Among 14 films with (001) faces, a crystal is sought whose electron affinity is 5.206 eV ± 0.200 eV. Candidates are calculated one by one with PBEsol in CP2K. Values of band gap for the candidates, from earlier calculations:

<table>
<tr><th>candidate</th><th>crystal structure</th><th>film</th><th>band gap (eV)</th></tr>
<tr><td>PbTe(001)</td><td>rock salt</td><td>16.4 Å</td><td>0.631</td></tr>
<tr><td>Ba2PbO4(001)</td><td>I4/mmm</td><td>13.3 Å</td><td>1.584</td></tr>
<tr><td>Sr10Br2N5F3(001)</td><td>–</td><td>13 Å, Br at the surface</td><td>1.166</td></tr>
<tr><td>NaZnF3(001)</td><td>Pnma</td><td>5.4 Å</td><td>3.850</td></tr>
<tr><td>Sr10H2N5F3(001)</td><td>–</td><td>13 Å, H at the surface</td><td>1.628</td></tr>
<tr><td>NiWO4(001)</td><td>P2/c</td><td>7.4 Å</td><td>0.342</td></tr>
<tr><td>SiO2(001)</td><td>P4_32_12</td><td>8.8 Å</td><td>3.520</td></tr>
<tr><td>HfTiO4(001)</td><td>P2/c</td><td>10.1 Å</td><td>2.215</td></tr>
<tr><td>PbS(001)</td><td>rock salt</td><td>18.0 Å</td><td>0.911</td></tr>
<tr><td>BaSrSnO4(001)</td><td>–</td><td>13 Å, Sr at the surface</td><td>2.447</td></tr>
<tr><td>TaCuS3(001)</td><td>Pnma</td><td>5.8 Å</td><td>0.316</td></tr>
<tr><td>NaF(001)</td><td>rock salt</td><td>4.7 Å</td><td>5.653</td></tr>
<tr><td>ScAlN2(001)</td><td>I4_1/amd</td><td>8.4 Å</td><td>1.201</td></tr>
<tr><td>LaBiO4(001)</td><td>–</td><td>10 Å, O at the surface</td><td>0.492</td></tr>
</table>

The choice is guided by earlier results for films with (001) faces, in which a larger band gap was mostly accompanied by a smaller electron affinity. Starting with Sr10H2N5F3(001), the calculated electron affinity is 0.878 eV. Since the value lies below the target, TaCuS3(001) is chosen for its smaller band gap of 0.316 eV. It yields 5.204 eV. This crystal is the one sought, and the search ends after two runs.